Density across crystals that contain sulfur and choice of a crystal with the wanted value

Using VASP 6.6.1 with revPBE+D3(BJ), the density was computed candidate by candidate to find which of 13 crystals that contain sulfur comes to 4.08 g/cm³ within 0.20 g/cm³.

The table that follows gives the mean atomic mass of each candidate, known in advance.

| candidate | structure | mean atomic mass (u) |
|---|---|---|
| MoS2 | P-3m1 | 53.4 |
| BeS | zinc blende | 20.5 |
| ZrS2 | CdI2 type | 51.8 |
| CdS | rock salt | 72.2 |
| WS | CsCl type | 108.0 |
| ZnS | wurtzite | 48.7 |
| SnS2 | CdI2 type | 60.9 |
| BaS | rock salt | 84.7 |
| TaS2 | CdI2 type | 81.7 |
| CdS | zinc blende | 72.2 |
| Li2FeS2 | P-3m1 | 26.8 |
| PbS | WC type | 119.6 |
| PtS2 | CdI2 type | 86.4 |

In earlier results for crystals that contain sulfur, a higher mean atomic mass usually came with a higher density. Candidates were selected with this in mind.

For PbS, the first candidate, the result is 7.65 g/cm³. Too high. A crystal with a lower mean atomic mass is chosen, BaS (84.7 u), and gives 4.32 g/cm³. Joining the last two results by a straight line gives an estimated mean atomic mass of about 82.2 u, and TaS2, with 81.7 u, is the closest candidate left. Its result is 7.65 g/cm³. The result for TaS2 moved away from the target, contrary to the rule of thumb, so the mean atomic mass is evidently not all that counts. As the value is above the target, ZnS is chosen next for its lower mean atomic mass of 48.7 u, and it gives 4.21 g/cm³. The search thus ends with this crystal, which meets the target within the tolerance.